The question is which pressure brings the mean nearest-neighbour distance of MnGa (P4/mmm) to 2.6379 Å, within 0.0040 Å. Calculations with PBE in GPAW answer it. The available settings are 0, 3, 6 and 9 GPa. No others can be run.

At 6 GPa, the first result is 2.6135 Å. The value so far is too low. It is known that pressure usually brings the atoms closer together. This points to 3 GPa. The run there gave 2.6307 Å. The result moved toward the target but did not reach it. A further step, to 0 GPa, gives 2.6502 Å. No available setting hits 2.6379 Å within the tolerance. The target lies between the results for 0 GPa and 3 GPa. The closest is 3 GPa, with 2.6307 Å. Interpolating linearly between 0 GPa and 3 GPa gives about 1.9 GPa.